This search covered 10 crystals that contain zirconium and sought a Young's modulus of 291.89 GPa, within 10.00 GPa. Each candidate was calculated individually with MACE-MPA-0 using MACE 0.3.16.

Earlier calculations had provided the volume per atom for every candidate, as summarised in the following table.

```
candidate    structure  volume per atom (Å³)
MgZrHfO5          Amm2                13.819
Zr2Ti2CN3         R-3m                11.059
Zr3HfS8             Pm                20.813
ZrGe2SnO8          P-1                10.401
ZrHfTi2NbN5       Imm2                10.917
ZrTa2CN2            Pm                12.271
ZrHf2TiC2N2     P4/mmm                11.685
ZrTaSi2           Pmmm                16.836
ZrHfTiGeO8          P2                12.906
ZrWSi             Ima2                16.494
```

Previous results on crystals that contain zirconium showed the volume per atom and the Young's modulus mostly moving in opposite directions, those with a larger volume per atom having a lower Young's modulus. This guided the search.

1. For ZrTaSi2, calculated first, the Young's modulus came out as 145.24 GPa.
2. The result fell short of the target, so a candidate with a smaller volume per atom was calculated next. For ZrHfTiGeO8, with 12.906 Å³, the result was 126.14 GPa.
3. With ZrHfTiGeO8, the result moved in the wrong direction, which indicated that the volume per atom was not all that counted. Further candidates were calculated. To raise the result, we selected ZrGe2SnO8, whose volume per atom of 10.401 Å³ was smaller, and obtained 287.06 GPa.

This crystal was accordingly the one sought, and no further candidates were examined after three runs.